# The Grüneisen parameter of crystals of space group P3m1 that contain sulfur: a search for a given value

Calculations with PET-OMAD-S in UPET 0.3.1 were made, one candidate at a time, to find which of 12 crystals of space group P3m1 that contain sulfur reached a Grüneisen parameter of 0.60, within 0.02. The Debye temperature of each candidate was already known from earlier calculations and is listed below.

```
candidate  elastic Debye temperature (K)
Zn2TeS                            262.02
CdZnS2                            269.07
CdHgSeS                           163.87
Zn2BeS3                           414.71
Cd2HgS3                           189.45
ZnBeS2                            472.30
MgZnSeS                           284.99
Zn2SeS                            308.36
ZnCdSeS                           238.98
Mg2HgS3                           232.54
MgCd2TeS2                         202.37
MgHgS2                            200.27
```

Previous results for crystals of space group P3m1 that contain sulfur indicated that the Debye temperature and the Grüneisen parameter mostly rose together, with a higher Debye temperature usually meaning a larger Grüneisen parameter. This informed the selection.

For the first candidate, MgCd2TeS2, the calculation gave a Grüneisen parameter of 0.51. Since the result was too low, the next candidate was chosen with a higher Debye temperature. This was ZnCdSeS (238.98 K), which gave 0.59. It was thus the crystal the search had aimed at, and no further candidates were examined.